**Screening arsenic-doped crystals for a given change in volume per atom**

The aim is to find, among 13 arsenic-doped crystals, one with a change in volume per atom of 1.30 % to within 0.20 %. Each candidate is calculated in turn with MACE-MPA-0 in MACE. Earlier calculations give the distance to the site's neighbours of each candidate:

| candidate | crystal structure | defect | mean distance to neighbours (Å) |
|---|---|---|---|
| Si9Sn | R3m | As-doped, cell of 40 atoms | 2.446 |
| MgZn2S3 | P3m1 | As-doped, cell of 48 atoms | 2.481 |
| Si2Ge3Sn2C | R3m | As-doped, cell of 32 atoms | 2.544 |
| AlCuO2 | P6_3/mmc | As-doped, cell of 32 atoms | 2.448 |
| SiC | P6_3mc | As-doped, cell of 32 atoms | 1.947 |
| AlGaBi2 | Cm | As-doped, cell of 24 atoms | 2.550 |
| ThSeO | P4/nmm | As-doped, cell of 24 atoms | 3.282 |
| MgTe | wurtzite | As-doped, cell of 36 atoms | 2.553 |
| Ti4BS2N | P-3m1 | As-doped, cell of 32 atoms | 2.435 |
| MgCu2SiS4 | Pmn2_1 | As-doped, cell of 32 atoms | 2.391 |
| ZrFe4P2 | P4_2/mnm | As-doped, cell of 28 atoms | 2.356 |
| Al2O3 | C2/m | As-doped, cell of 60 atoms | 2.341 |
| InPS4 | C2 | As-doped, +0.75% biaxial strain in the (100) plane, cell of 30 atoms | 2.192 |

Among arsenic-doped crystals, a larger distance to the site's neighbours has mostly gone with a smaller change in volume per atom in earlier results, and the search uses this as a guide.

Starting with As-doped MgTe, we obtain −0.32 %.

This is too low, so the next candidate has a smaller distance to the site's neighbours: As-doped Al2O3, with 2.341 Å. It gives 2.74 %.

Linear estimate from the last two results: a distance to the site's neighbours of about 2.441 Å. The nearest remaining candidate, As-doped Si9Sn at 2.446 Å, gives −1.48 %.

A linear estimate from the last two results gives a distance to the site's neighbours of about 2.377 Å. The closest remaining candidate is As-doped MgCu2SiS4, at 2.391 Å, which yields 1.11 %.

This crystal falls within the tolerance and is therefore the match. The search took four runs.